### Finding the pressure that gives Ag2Pd (Immm) a prescribed density

Calculations with EAM in LAMMPS 22 Jul 2025 are used to determine the pressure at which the density of Ag2Pd (Immm) equals 11.3 g/cm³, within 0.1 g/cm³. The settings at which a calculation may be performed are restricted to 0, 3, 6 and 9 GPa.

At 0 GPa, the calculation yields 11.1 g/cm³.

The next setting is fixed by the observation that pressure raises the density. As the present value is too low, the run is made at 3 GPa. It gives 11.3 g/cm³. The target of 11.3 g/cm³ is thus met within the tolerance, and the search is complete after two runs.